Calculations with LDA in GPAW were used to find the strain along a shortest lattice vector under uniaxial stress giving AuHO2 (single layer) a band gap of 1.21 eV, within 0.01 eV. The structures used here came from an earlier relaxation with PBE. The set of settings was fixed in advance at -1.5, -0.75, 0, +0.75 and +1.5 %, so runs could be made at these values only.

A first run at 0 % gave 1.25 eV. The value was too high. With only one run, the direction was unknown, so a second run followed at -1.5 %, giving 1.34 eV. A linear estimate from the last two runs put the target at about +0.67 %. The run was made at +0.75 %, the nearest available, and gave 1.21 eV. With this the target was reached within the tolerance. The search took three runs in total.